Among 9 crystals that contain magnesium, one with a band gap of 2.349 eV, within 0.100 eV, is sought. Calculations with rSCAN in VASP are run one candidate at a time. Before these calculations, the structures had been relaxed with LDA. The following table lists the candidates with their mean atomic mass, known beforehand.

| candidate | mean atomic mass (u) |
|---|---|
| Sr2MgWO6 (I4/m) | 47.94 |
| Mg2ZnO3 (P-3m1) | 27.00 |
| Mg2SiGeN4 (Pc) | 25.67 |
| MgZn3HgS5 (R3m) | 58.13 |
| Li6MgCl8 (Fm-3m) | 23.30 |
| MgZnO2 (Cmmm) | 30.42 |
| MgZnO2 (P-4m2) | 30.42 |
| MgZn3CdS5 (R3m) | 49.32 |
| MgZn3PbS5 (R3m) | 58.79 |

Earlier results for crystals that contain magnesium show a trend. Those with a higher mean atomic mass mostly have a smaller band gap. We use this to guide the choice.

The first candidate is Mg2ZnO3. Its band gap comes out at 4.103 eV.

This is too high, so the next candidate has a higher mean atomic mass: Sr2MgWO6, with 47.94 u. It gives 3.505 eV.

Too high. A crystal with a higher mean atomic mass is next. MgZn3PbS5 has 58.79 u and gives 0.979 eV.

A linear estimate from the last two results gives a mean atomic mass of about 52.91 u. The closest remaining candidate is MgZn3CdS5, at 49.32 u. It gives 2.345 eV.

This matches the target of 2.349 eV. The search stops with this crystal.